**Searching crystals that contain aluminium for a chosen minimum direct gap**

The task is to find which of 11 crystals that contain aluminium has a minimum direct gap of 0.66 eV, within 0.10 eV. The minimum direct gap is calculated for one candidate at a time with RPBE+D3 in VASP 6.6.1. The following table gives the volume per atom for each candidate, as obtained in earlier calculations.

```
candidate	volume per atom (Å³)
Al2PCl (Pmn2_1)	25.293
Al4SbAs3 (P3m1)	24.754
AlBP2 (P-4m2)	15.858
AlN (wurtzite)	10.501
InAlSb2 (P-4m2)	32.644
AlP (zinc blende)	20.556
InAlN2 (Pmn2_1)	12.980
InAlSb2 (Pmn2_1)	32.626
AlInAs2 (Pmn2_1)	25.961
AlP (wurtzite)	20.577
AlInP2 (Pmn2_1)	23.153
```

Among crystals that contain aluminium, a larger volume per atom has mostly gone with a smaller minimum direct gap in earlier results, and the search uses this to choose the next candidate.

We start with InAlSb2 (Pmn2_1), which gives 0.40 eV.

The target lies above this result, so the search continues with AlInAs2, which has a smaller volume per atom of 25.961 Å³. It yields 0.61 eV.

Since this matches 0.66 eV within the tolerance, the search ends with this crystal.